We look for the pressure that brings the mean nearest-neighbour distance of BiFeO3 (R3m) to 1.974 Å, within 0.002 Å, using PBEsol calculations in VASP. Runs are possible only at the following settings: 0, 4, 8 and 12 GPa.

Starting at 0 GPa, the result is 1.989 Å. The result so far is too high. As pressure usually brings the atoms closer together, the search moves to 4 GPa, which yields 1.974 Å. The target 1.974 Å is met within the tolerance, and the search ends.